# Ba2TiSnO6 (P4/mmm): finding the strain along [001] under uniaxial stress that gives a chosen volume per atom

At what strain along [001] under uniaxial stress does the volume per atom of Ba2TiSnO6 (P4/mmm) reach 13.550 Å³, within 0.010 Å³? Calculations with rigid-ion Morse in LAMMPS answer this question. Calculations can be run only at the settings -2.4, -1.2, 0, +1.2 and +2.4 %.

The search starts at +1.2 %, where the value is 13.479 Å³.

At this stage the value is too low. Because stretching a crystal usually gives it more volume, the search moves to +2.4 %. The result is 13.545 Å³.

The result falls within the tolerance around the target. The search is complete after two runs.